Films that contain antimony: selecting by surface energy

Search among 12 films that contain antimony for a surface energy of 0.362 J/m², within 0.020 J/m². Each surface energy is calculated separately, with PBE in VASP. Below is the mean nearest-neighbour distance for each candidate, taken from earlier calculations.

```
candidate          crystal structure    film  mean nearest-neighbour distance (Å)
Al4InSb5(11-20)                  R3m   8.9 Å                               2.7016
NiSb2(100)                      Pnnm   5.2 Å                               2.4540
GeSb2Te4(10-11)                 R-3m   3.7 Å                               2.9171
SnSb(001)                  rock salt  12.4 Å                               2.9798
CaGa2Sb2(11-20)                 R-3m   8.7 Å                               2.7075
In2SbAs(11-20)                   R3m   9.1 Å                               2.7154
MgAgSb(100)                   P4/nmm   4.5 Å                               2.8532
SrZn2Sb2(11-20)                P-3m1   9.1 Å                               2.8119
Sn2SbCl(11-20)                  R-3m   4.5 Å                               2.8277
Al2InSb2As(11-20)               P3m1   6.6 Å                               2.6304
GaAlSb2(010)                  Pmc2_1   7.6 Å                               2.6576
Al2SbAs(11-20)                   R3m   6.3 Å                               2.5255
```

Among films that contain antimony, earlier results link the two properties. When the mean nearest-neighbour distance is larger, the surface energy is mostly lower. The choice follows this.

The search begins with SrZn2Sb2(11-20), whose surface energy is 0.400 J/m². The last result is too high. So a crystal with a larger mean nearest-neighbour distance is next: MgAgSb(100), with 2.8532 Å. It gives 0.359 J/m². This is the crystal that was sought.